**Search over the isotropic strain for a target energy above the undeformed crystal of Ag (fcc)**

I wanted to know at which isotropic strain the energy above the undeformed crystal of Ag (fcc) would come to 39 meV/atom, within 2 meV/atom. This was worked out with r2SCAN calculations in the unnamed plane-wave code. Because runs were possible at +0.5, +1, +1.5, +2, +2.5 and +3 % only, the search was restricted to this set of settings.

The first run, at +2.5 %, gave 28 meV/atom.

At this point the value was too low. From physics, the energy rises as the crystal is deformed further. Following this, +3 % was run next and gave 39 meV/atom.

This met the target of 39 meV/atom within the tolerance, so the search was complete.